### Which of the crystals of space group P2/c has the wanted longitudinal speed of sound

Here is a search problem. Which of these 16 crystals of space group P2/c has a longitudinal speed of sound of 6.051 km/s to within 0.200 km/s? We answer it with VASP at the PBEsol level, one candidate after another.

The table below lists the volume per atom of each candidate, known from earlier calculations.

| candidate | volume per atom (Å³) |
|---|---|
| YTaS4 | 21.062 |
| ZnTeO4 | 11.222 |
| YTaSe4 | 24.236 |
| NbGaO4 | 10.597 |
| ZnOsO4 | 10.823 |
| NbInO4 | 12.056 |
| ScTaO4 | 11.598 |
| LiLuF4 | 11.312 |
| TaGaO4 | 10.642 |
| TaInO4 | 12.108 |
| NbAlO4 | 10.013 |
| ZnWS4 | 20.388 |
| ZnWO4 | 10.965 |
| ZnWSe4 | 21.881 |
| YNbO4 | 12.014 |
| HfGeO4 | 12.104 |

For crystals of space group P2/c, earlier results show the volume per atom and the longitudinal speed of sound mostly moving in opposite directions, so a larger volume per atom suggests a lower longitudinal speed of sound. That guides our choice.

First up is ZnWS4, with a result of 3.106 km/s. Since the result is too low, NbGaO4 comes next. Its volume per atom of 10.597 Å³ is smaller. The calculation gives 7.230 km/s. A linear estimate from the last two results suggests a volume per atom of roughly 13.396 Å³. We take TaInO4, whose volume per atom of 12.108 Å³ is nearest, and get 5.798 km/s. Drawing a straight line through the last two points, we expect the target near a volume per atom of 11.841 Å³. The closest candidate left is YNbO4, at 12.014 Å³. Its result is 6.700 km/s. That's above the target. Next is HfGeO4, whose volume per atom is larger at 12.104 Å³, and it gives 5.997 km/s. That matches the target of 6.051 km/s, so the search ends with this crystal.